For SiGe3 (P3m1), we want the biaxial strain in the (0001) plane that gives a density of 4.52 g/cm³ within 0.02 g/cm³. Calculations with PBEsol in VASP settle this. Only the settings -1.5, 0, +1.5 and +3 % are available for runs.

The first run, at 0 %, gives 4.65 g/cm³. The value so far is too high. Since stretching a crystal usually lowers its density, the next run uses +3 %, which gives 4.43 g/cm³. From the last two runs, a linear estimate places the target at about +1.8 %. At +1.5 %, the nearest available setting, we obtain 4.53 g/cm³. This result is close enough to 4.52 g/cm³, so we stop here.